Using PET-MAD-S 1.6 in UPET, I look for the strain along [100] under uniaxial stress at which AlInAsP (Pmm2) reaches a mean nearest-neighbour distance of 2.4619 Å, within 0.0009 Å. I can run calculations only at the following settings: -2, -1, 0, +1 and +2 %.

I start at 0 % and obtain 2.4573 Å.

My current result is too low, and stretching a crystal usually moves its atoms apart. I therefore chose +1 % and obtained 2.4616 Å. This meets the target within the tolerance, which ends the search after two runs.